The question here is which of 10 crystals that contain tantalum has a density of states near the Fermi level of 0.31 states/eV per atom, within 0.02 states/eV per atom. I calculated the density of states near the Fermi level for one candidate at a time with rev-vdW-DF2 in VASP. I took the structures from an earlier relaxation with r2SCAN. For all candidates the mean atomic mass is known beforehand, as shown here.

```
candidate,mean atomic mass (u)
Ta2VC3 (P-3m1),74.8
Ta2NbC3 (P-3m1),81.8
TaMo7 (C2/m),106.6
TiTa2C3 (P-3m1),74.3
TaAg3 (Cu3Au type),126.1
TaMo (Cmmm),138.4
TaWC2 (P4/mmm),97.2
Ta3WMo2 (P4/mmm),153.1
LaMg2TaO6 (P4/mmm),46.4
TaSiC2 (R3m),58.3
```

For crystals that contain tantalum, earlier results indicate that the density of states near the Fermi level is mostly higher where the mean atomic mass is higher. I chose the candidates accordingly.

A first calculation for TaWC2 gave 0.40 states/eV per atom.

The value was too high. Ta2NbC3 has a lower mean atomic mass (81.8 u) and gave 0.33 states/eV per atom.

With this result inside the tolerance, this crystal is the one sought, found after two runs.